# A hunt through crystals of space group R3m for a given minimum direct gap

This search runs through 14 crystals of space group R3m, one PBEsol calculation in VASP at a time, until a minimum direct gap of 1.22 eV, within 0.10 eV, turns up. For each candidate, the table lists the mean atomic mass, which is known beforehand.

```
candidate,mean atomic mass (u)
AlBAsN,31.7
Be3HgSe2S2,56.2
Zn3Al2O6,31.5
AlGa2InP4,50.6
Ca3LaTa3O12,52.3
Al8As5P3,42.7
ScAlGa2N4,33.4
InCdPS,72.6
Mg2ZnCd2Te5,97.7
HfSi3O8,32.6
CuSeCN,42.1
LaN3O6,27.7
CuAuI2,128.6
BaSrAsI,106.7
```

Among crystals of space group R3m, a higher mean atomic mass mostly goes with a smaller minimum direct gap, according to earlier results. The search uses this to pick its next candidate. We begin with LaN3O6, which gives 2.28 eV. That is too high, so we pick a crystal with a higher mean atomic mass: Be3HgSe2S2, with 56.2 u. It gives 0.44 eV. A linear estimate from the last two results points to a mean atomic mass near 44.1 u. The closest candidate left is Al8As5P3, at 42.7 u, which yields 1.99 eV. A straight line through the last two results puts the target at a mean atomic mass of about 49.4 u. Of the remaining candidates, AlGa2InP4 comes nearest with 50.6 u, and it gives 1.24 eV. This crystal fits the target, and the search finishes after four runs.